Which of 8 crystals of two elements has an elastic constant C44 of 4.34 GPa, within 1.00 GPa? To answer this, candidates are calculated one after another with rSCAN in GPAW.

Values of volume per atom from earlier calculations are collected for all candidates in the following table.

\begin{tabular}{lr}
\hline
candidate & volume per atom (Å³) \\
\hline
RbBr (rock salt) & 41.3 \\
AlAs (zinc blende) & 22.9 \\
PbTe (rock salt) & 34.8 \\
BaTe (rock salt) & 44.3 \\
BaSe (rock salt) & 36.9 \\
RbI (rock salt) & 50.7 \\
BaO (rock salt) & 21.5 \\
BaS (rock salt) & 33.3 \\
\hline
\end{tabular}

For crystals of two elements, earlier results show that a larger volume per atom mostly goes with a lower elastic constant C44, and the choice of candidates followed this trend.

For the first candidate, PbTe, the result is 15.65 GPa.

Too high, so a crystal with a larger volume per atom is tried: RbBr, at 41.3 Å³, which gives 4.07 GPa.

This is within the tolerance, and the search ended after two runs with this crystal.